**Finding the strain along [010] under uniaxial stress that gives Ge3SnO8 (Immm) a chosen band gap**

The aim is to find the strain along [010] under uniaxial stress at which Ge3SnO8 (Immm) has a band gap of 1.05 eV, within 0.01 eV. The runs were made with PBEsol in GPAW. Runs are possible at -2.4, -1.2, 0, +1.2 and +2.4 %, and not at any setting in between.

At 0 %, the first run yields 1.17 eV.
This is too high. With only one run, the direction is not yet known, so a second run is made at +2.4 %. It gives 1.05 eV.
The target of 1.05 eV is met at +2.4 %, with a value of 1.05 eV, after two runs.